## Exercise: finding a target minimum direct gap among crystals that contain arsenic

The task is to find, among 12 crystals that contain arsenic, one with a minimum direct gap of 0.66 eV within 0.07 eV. Candidates are calculated one after another using r2SCAN in VASP. Each crystal structure was first relaxed with PBE, and the calculations were then performed on the relaxed structures.

For every candidate, the mean atomic mass is already known and is given in the following table.

| candidate | structure | mean atomic mass (u) |
|---|---|---|
| Al3GaAs3P | R3m | 50.8 |
| Na3Li3As2 | P3m1 | 30.0 |
| AlGaInAs3 | Cm | 72.7 |
| Al3Ga3Sb2As4 | Cm | 69.4 |
| Al2Ga3As4P | R3m | 59.4 |
| Al5SbAs3P3 | Cm | 47.9 |
| Al2Ga3In3As8 | P3m1 | 75.4 |
| Al4GaSbAs4 | R3m | 59.9 |
| In6AsP5 | Pmm2 | 76.6 |
| BaCaLuAsO6 | F-43m | 52.3 |
| AlAs | zinc blende | 51.0 |
| Al3Ga2As3P2 | Imm2 | 50.7 |

To guide the choice, we rely on earlier results for crystals that contain arsenic: where the mean atomic mass is higher, the minimum direct gap is mostly smaller. Our first candidate, Al3Ga2As3P2, gives 1.68 eV. To bring the value down, we pick a crystal with a higher mean atomic mass: Al3Ga3Sb2As4, at 69.4 u. This gives 0.88 eV. A linear estimate from the last two results suggests a mean atomic mass of about 74.5 u. Among those left, Al2Ga3In3As8 is nearest, with 75.4 u. Its result is 0.21 eV. The last two results, joined by a straight line, point to a mean atomic mass near 71.4 u. We therefore try AlGaInAs3 (72.7 u), the nearest remaining candidate, and obtain 0.68 eV. As this falls within the tolerance, the search ends with this crystal, after four runs in total.